The task is to find the biaxial strain in the (100) plane that brings the density of V2FeRu (P4/mmm) to 8.798 g/cm³, within 0.010 g/cm³. Calculations with PBEsol in Quantum ESPRESSO 7.5 answer it. We restrict the search to -1.6, -0.8, 0, +0.8 and +1.6 %, since the setup allows runs at these settings only.

We start at 0 % and get 8.713 g/cm³. The result so far is too low. Since stretching a crystal usually lowers its density, the search moves to -0.8 %, which gives 8.774 g/cm³. Still short of the target, we push further to -1.6 %, which gives 8.833 g/cm³. Neither -1.6 % nor -0.8 % reaches the tolerance, although 8.798 g/cm³ lies between their results. The search therefore stops with -0.8 % as the nearest setting, giving 8.774 g/cm³, and estimates by a straight line that the target falls at about -1.13 %.